Here is the search for a minimum direct gap of 1.398 eV, within 0.100 eV, among 9 crystals of space group Cm. Each candidate was calculated in turn with PBE in Quantum ESPRESSO. For each candidate, the formation energy is known from previous calculations:

| candidate | formation energy (eV/atom) |
|---|---|
| LuAlGaInO6 | -2.39 |
| LuAlO3 | -3.24 |
| Al4In3As2P5 | -0.42 |
| Ge2SnTe2Se | -0.19 |
| Sc2Al3BN6 | -1.20 |
| ZnCdSn4O6 | -1.17 |
| ZrHf2SiO8 | -3.13 |
| Mg2ScGa3O8 | -2.33 |
| Rb6AlTlO6 | -1.45 |

For crystals of space group Cm, previous results suggest that the formation energy and the minimum direct gap mostly move in opposite directions. Candidates with a higher formation energy should therefore have a smaller minimum direct gap, and I chose on that basis.

I started with ZrHf2SiO8, which gave 3.815 eV. To bring the value down, I chose ZnCdSn4O6, with a higher formation energy of -1.17 eV/atom, and it gave 1.404 eV. Since this is within the tolerance, this crystal is the answer, found after two runs.